The question here is which of 11 crystals that contain yttrium has a shear modulus of 116.52 GPa, within 4.00 GPa. The shear modulus is calculated with PET-OMat-S in UPET, for one candidate at a time. The formation energy of each candidate is already known from earlier calculations and is listed in the following table.

```
candidate,formation energy (eV/atom)
Y4TaN5 (I4),-1.6426
YSc2GaN4 (P1),-1.3658
CaY2Ge2 (P4/mbm),-0.7458
YSc2AlN4 (Cm),-1.6110
Y2ScAlIn4N8 (P3m1),-0.6924
YAlN2 (R-3m),-1.3003
YZnCu (Imm2),-0.3428
CaY2SnS6 (P-6m2),-1.3669
YSc2InN4 (P2/m),-1.3267
Y5GaN6 (P-6m2),-1.3786
YMgInAu (F-43m),-0.5756
```

Earlier results for crystals that contain yttrium show that those with a higher formation energy mostly have a lower shear modulus. This guides the choice among the candidates.

We begin with CaY2SnS6, for which the calculation gives 7.15 GPa. This is too low, so a crystal with a lower formation energy comes next: Y4TaN5, whose formation energy is -1.6426 eV/atom. It gives 115.55 GPa. The value lies within the tolerance, so this is the crystal the search was meant to find.